An ionisation energy of 4.4 eV, to within 0.1 eV, is wanted from among 10 films with (110) faces that contain selenium. The ionisation energy is worked out in GPAW with PBE, one crystal at a time. Relaxation of the structures was done first, with PBEsol.

The table lists the band gap for each candidate, taken from earlier calculations.

| candidate | crystal structure | film | band gap (eV) |
|---|---|---|---|
| CdSe(110) | rock salt | 4.0 Å | 0.89 |
| ZnSe(110) | zinc blende | 10.0 Å | 1.91 |
| MgCdSe2(110) | I-42d | 4.2 Å | 2.65 |
| Hg5Te3Se2(110) | – | 12 Å, Se at the surface | 0.29 |
| Pb5TeSe4(110) | C2/m | 8.2 Å | 1.01 |
| Pb3TeSe2(110) | I4/mmm | 9.3 Å | 0.55 |
| In2Se3(110) | Imm2 | 11.6 Å | 1.25 |
| Hg2TeSe(110) | Pmc2_1 | 7.7 Å | 0.70 |
| GeSe2(110) | I-42d | 6.1 Å | 1.52 |
| Si3SeO5(110) | – | 11 Å, Se at the surface | 2.74 |

Earlier results suggest a rule for films with (110) faces that contain selenium. Those with a larger band gap mostly show a higher ionisation energy, and the next candidate is picked accordingly.

For MgCdSe2(110), the first candidate, the ionisation energy is 6.1 eV.

Above the target, so the search moves to a smaller band gap. Pb3TeSe2(110), with 0.55 eV, gives 4.3 eV.

This crystal is the one sought. The search is complete after two runs.